**Choosing among crystals of space group R3m that contain nitrogen by their longitudinal speeds of sound**

Problem: find a crystal among 14 crystals of space group R3m that contain nitrogen with a longitudinal speed of sound of 7.910 km/s, within 0.100 km/s. Method: calculate the longitudinal speed of sound with PBEsol in the unnamed code, candidate by candidate. From earlier calculations we know the volume per atom of each candidate. These values are collected below.

\begin{tabular}{lr}
\hline
candidate & volume per atom (Å³) \\
\hline
AlIn3N4 & 14.20 \\
Y2ScGaN4 & 12.26 \\
Ga5AsP3N & 18.81 \\
Ga2In5N7 & 14.31 \\
Al5AsP3N & 18.76 \\
In5AsP3N & 23.84 \\
HfTiN2 & 13.09 \\
Al3GaInN5 & 11.61 \\
ZrHf2N4 & 13.15 \\
LiCSN & 20.36 \\
YSc2In2N5 & 12.32 \\
Al4GaN5 & 10.66 \\
Sc2GaIn2N5 & 11.36 \\
ZnGeN2 & 11.50 \\
\hline
\end{tabular}

The choice is guided by earlier results for crystals of space group R3m that contain nitrogen, in which a larger volume per atom mostly comes with a lower longitudinal speed of sound.

The search starts with In5AsP3N, which gives 4.519 km/s. The result is below the target. We therefore turn to a crystal with a smaller volume per atom, namely AlIn3N4 (14.20 Å³), and obtain 6.031 km/s. To bring the value up, we pick a crystal whose volume per atom is smaller: Al4GaN5, at 10.66 Å³. The result is 9.560 km/s. A linear estimate based on the last two results points to a volume per atom of about 12.32 Å³. We take YSc2In2N5, whose volume per atom of 12.32 Å³ is closest among those left, and get 7.171 km/s. From a straight line through the two latest results, we expect the target near a volume per atom of 11.81 Å³. The nearest remaining candidate is Al3GaInN5, with 11.61 Å³, which gives 7.975 km/s. This crystal meets the target of 7.910 km/s within the tolerance, so it is the one we wanted.